# Crystals of space group C2 selected by their longitudinal speed of sound

Among 9 crystals of space group C2, we search for one whose longitudinal speed of sound equals 5.3 km/s to within 0.2 km/s. Each candidate is calculated in turn with PBEsol in VASP 6.6.1. For each candidate, the table below lists the volume per atom obtained in earlier calculations.

| candidate | volume per atom (Å³) |
|---|---|
| In2Ag2Te3Se | 31.51 |
| TaNb3P4 | 15.52 |
| ZnBeGe2As2P2 | 19.68 |
| TaNb3N4 | 10.65 |
| PdPtAs4 | 19.46 |
| TiSi2GeO8 | 16.53 |
| Zr2HfO6 | 24.83 |
| Al2Cu2TeS3 | 19.99 |
| Si3Ge2SnN8 | 11.00 |

Earlier results for crystals of space group C2 show that those with a larger volume per atom mostly have a lower longitudinal speed of sound. This trend guides the choice among the candidates.

We begin with ZnBeGe2As2P2, for which the calculation gives 5.7 km/s. This is too high, so a crystal with a larger volume per atom is chosen next: Al2Cu2TeS3, with a volume per atom of 19.99 Å³. It gives 5.4 km/s. The search thus ends with this crystal, which matches the target of 5.3 km/s within the tolerance. In total it took two runs.